# Screening crystals that contain tin for a target minimum direct gap

Goal: find one of 10 crystals that contain tin with a minimum direct gap of 4.91 eV, within 0.10 eV. Candidates are calculated one by one with LAK in VASP.

The table lists the volume per atom of each candidate from earlier calculations.

```
candidate           volume per atom (Å³)
Ti2SnPbO6 (P4mm)                    14.0
MgSnB2O6 (R-3)                       9.7
Na2WSnO6 (R-3)                      11.8
Si3Sn (P-4m2)                       24.0
SrSnO3 (R-3)                        15.0
Ti2SnPb3O9 (Cmmm)                   13.0
SnF2 (P4_12_12)                     18.0
Si5Ge4Sn (R3m)                      23.3
ZrGe2SnO6 (P4/mmm)                  13.8
SnC (P6_3mc)                        16.6
```

The search relies on a rule for crystals that contain tin. From earlier results, those with a larger volume per atom mostly show a smaller minimum direct gap.

Candidate 1 is Si3Sn, with a result of 0.97 eV. This is too low. So a crystal with a smaller volume per atom is next: Na2WSnO6, with 11.8 Å³. It gives 3.60 eV. Too low. We pick a candidate with a smaller volume per atom, MgSnB2O6 (9.7 Å³). The result is 4.92 eV. This crystal meets the target of 4.91 eV. The search ends here.